You wanted to know at which biaxial strain in the (0001) plane AlBO3 (R-3c) has a density of 3.58 g/cm³, to within 0.02 g/cm³. I ran PBEsol in VASP 6.6.1 at several settings to find out. Runs are possible at -3, -1.5, 0, +1.5 and +3 % and at no setting in between.

Starting at -3 %, the calculation gave 3.74 g/cm³. With the current value too high, and given that stretching a crystal usually lowers its density, the sensible next step was 0 %. It produced 3.59 g/cm³. This lands close enough to the target of 3.58 g/cm³, and the search ended after two runs.